The aim is to identify, among 14 crystals of three elements, a crystal whose maximum instantaneous d-shell moment is 1.629 μB to within 0.030 μB. Candidates are calculated one after another with PBEsol+DMFT using w2dynamics. All calculations start from structures previously relaxed with r2SCAN. The DMFT results are for the paramagnetic state at 600 K.

The maximum lasting d-shell moment of each candidate is known from earlier calculations and is listed below.

| candidate | structure | max. lasting moment of a d shell (μB) |
|---|---|---|
| Al2NiCu | Heusler | 0.000 |
| MoSi2C3 | P3m1 | 0.163 |
| TiV3Mn8 | P-4m2 | 0.461 |
| Co3IrSi4 | R3 | 0.078 |
| Ta3NbO5 | Cm | 0.062 |
| TiAlCu2 | P4/mmm | 0.467 |
| BaMoO3 | cubic perovskite | 0.619 |
| AlCo2Ge2 | P-3m1 | 0.057 |
| GaMoO4 | Cmmm | 0.219 |
| TiTaAl4 | Amm2 | 0.100 |
| VWB4 | Pmma | 0.220 |
| AlNiCu2 | P4/mmm | 0.062 |
| HfTiS2 | Imm2 | 0.084 |
| TaMoC2 | Pmm2 | 0.136 |

The search draws on a tendency seen in earlier results for crystals of three elements, where those with a larger maximum lasting d-shell moment mostly also have a larger maximum instantaneous d-shell moment. For MoSi2C3, the first crystal calculated, the maximum instantaneous d-shell moment is 1.748 μB. To bring the result down, a crystal with a smaller maximum lasting d-shell moment is chosen, namely TiTaAl4 at 0.100 μB, and it yields 1.639 μB. The result is close enough to 1.629 μB, so this is the crystal that was looked for. The search took two runs.